Goal: find, among 15 crystals that contain cadmium, a crystal whose band gap is 1.248 eV give or take 0.090 eV. Method: LAK, code: VASP 6.6.1, one crystal per run. The table below lists the formation energy of each candidate, taken from earlier calculations.

| candidate | structure | formation energy (eV/atom) |
|---|---|---|
| ZrCdO3 | cubic perovskite | -2.521 |
| Cr12CdHgGe2 | Fm-3 | 0.772 |
| Sr4MgCdSi4O14 | P-4 | -3.146 |
| K4CdAs2 | R-3m | -0.543 |
| Cs2Cd2Br5Cl | I4/mmm | -1.703 |
| MgCdSeS | Pmm2 | -1.216 |
| CsCdH3 | cubic perovskite | -0.116 |
| Cd4SiSnO8 | P2/m | -1.790 |
| ZnCdSeS | Pmm2 | -0.925 |
| K4CdP2 | R-3m | -0.487 |
| CdPbS2 | P4/mmm | -0.704 |
| CdBr2 | fluorite | -1.000 |
| CdMoSnO6 | P312 | -1.884 |
| CdPbP2 | I-42d | -0.012 |
| AlInCdO4 | R3m | -2.236 |

To pick candidates we lean on earlier results for crystals that contain cadmium: those with a higher formation energy mostly have a smaller band gap.

1. The first candidate is Sr4MgCdSi4O14. Its band gap comes out as 4.472 eV.
2. That is too high, so next we take a crystal with a higher formation energy: K4CdP2, whose formation energy is -0.487 eV/atom. It gives 1.206 eV.

This is close enough: K4CdP2 gives 1.206 eV.